We look for a Young's modulus of 80.4 GPa, within 3.0 GPa, among 13 crystals that contain gallium. Each candidate gets its own PET-OMAD-S calculation in UPET 0.3.1.

Below are the candidates with their mean nearest-neighbour distance, taken from earlier calculations.

```
candidate	structure	mean nearest-neighbour distance (Å)
GaSbP6	R3m	2.314
Al3Ga3InAs7	Cm	2.465
Al3Ga2In2Sb7	I-4m2	2.685
GaInAsN	R3m	2.238
AlGa2As2P	Cm	2.391
LaGa3Pt	I4mm	2.610
Al3Ga3P5N	Pmm2	2.276
NbGaC2	P3m1	2.017
YGaInN3	Cm	2.049
AlGaF6	R-3	1.825
Al3Ga3Sb2As2P2	Pc	2.438
AlGaBP3	P3m1	2.160
AlGaIn2S6	P1	2.280
```

Earlier results for crystals that contain gallium show that a larger mean nearest-neighbour distance mostly goes with a lower Young's modulus. This guides the choice among these candidates.

The first candidate is YGaInN3. Its Young's modulus comes out at 125.2 GPa. The result is above the target, so we pick a crystal with a larger mean nearest-neighbour distance. This is Al3Ga3Sb2As2P2, with 2.438 Å. It yields 84.6 GPa. A linear estimate from the last two results points to a mean nearest-neighbour distance of about 2.478 Å. The closest candidate left is Al3Ga3InAs7, with 2.465 Å. Its result is 86.5 GPa. Al3Ga3InAs7 does not follow the rule of thumb. Its result lies further from the target. The mean nearest-neighbour distance is clearly not the only factor, and the search goes on. Since the result is too high, the next choice is LaGa3Pt, with a larger mean nearest-neighbour distance of 2.610 Å. The calculation gives 81.2 GPa. This is within the tolerance. The search is complete.